This section describes a search for the pressure that brings the basal-plane product of resistivity and mean free path of NbB2 (P6/mmm) to 6.00 ×10⁻¹⁶ Ω m², within 0.01 ×10⁻¹⁶ Ω m². All runs use PBE in VASP. The set of admissible settings is restricted to 0, 2.5, 5 and 10 GPa.

An initial calculation at 2.5 GPa yields 6.09 ×10⁻¹⁶ Ω m². The result lies above the target. To establish which way the value moves, a further run is made at 10 GPa. It yields 6.00 ×10⁻¹⁶ Ω m². This value agrees with the target of 6.00 ×10⁻¹⁶ Ω m² within the tolerance, so no further run is required.